We want the mean nearest-neighbour distance of Si15Ge (Amm2) to come to 2.3642 Å, within 0.0005 Å, and ask which biaxial strain in the (010) plane achieves this. The answer comes from Tersoff calculations in LAMMPS 22 Jul 2025. Only the settings 0, +0.5, +1 and +1.5 % are open to calculation, and no values in between can be tried.

The search opens with a run at 0 %, which gives 2.3538 Å.

So far the value is too low. Physics gives a clear hint here: stretching a crystal usually moves its atoms apart. Following that hint, we move to +0.5 % and obtain 2.3577 Å.

A linear estimate from the last two runs puts the target near +1.33 %. The nearest setting we can use is +1.5 %, and it gives 2.3644 Å.

The search is finished, since this value is close enough to 2.3642 Å. It took three runs.